### Search for the biaxial strain in the (0001) plane at which Y2O3 (P-3m1) reaches a target maximum zone-centre phonon frequency without LO shift

The biaxial strain in the (0001) plane at which the maximum zone-centre phonon frequency without LO shift of Y2O3 (P-3m1) equals 503.10 cm⁻¹ within 1.00 cm⁻¹ is sought. Calculations are carried out with r2SCAN in the unnamed code. Only the settings 0, +0.8, +1.6 and +2.4 % are available for runs.

Starting at +2.4 %, the first result is 480.35 cm⁻¹. The first run was made at the extreme setting of the range, and the value obtained there was too low. Only settings on one side remain, so +0.8 % is run next. It gives 492.23 cm⁻¹. From a linear estimate based on the last two results, the target is expected near −0.66 %. The closest setting that can be used is 0 %, where 503.02 cm⁻¹ is obtained. This result is accepted as within the tolerance, and the search is concluded.